Goal: a mean nearest-neighbour distance of 2.1334 Å for WMoN (R3m), within 0.0005 Å, by choosing the pressure. Method: PBEsol, run in GPAW 26.7.0. Only the settings 0, 1.5, 3, 4.5 and 6 GPa are open to us.

We begin at 0 GPa. The result is 2.1384 Å. At this point the value is too high. A known fact helps here: pressure usually brings the atoms closer together. It points the search toward 1.5 GPa. The value for 1.5 GPa is 2.1357 Å.

A straight line through the last two runs reaches the target at about 2.8 GPa. The nearest available setting is 3 GPa. It gives 2.1331 Å. The result is close enough to 2.1334 Å. The search is complete after three runs.